Adjusting biaxial strain in the (0001) plane to reach a chosen volume per atom in Co3RuSi8 (R-3m)

The question was at which biaxial strain in the (0001) plane the volume per atom of Co3RuSi8 (R-3m) came to 13.32 Å³, within 0.01 Å³. This was answered by SevenNet-0 calculations in SevenNet. We could run the calculations at -1.2, 0, +1.2 and +2.4 %, and at no other settings.

Started at 0 %. Result: 13.42 Å³. So far the result was too high. It is known that stretching a crystal usually gives it more volume. On that basis -1.2 % was chosen next. It gave 13.32 Å³. The search ended here, since the result was inside the tolerance. Total: two runs.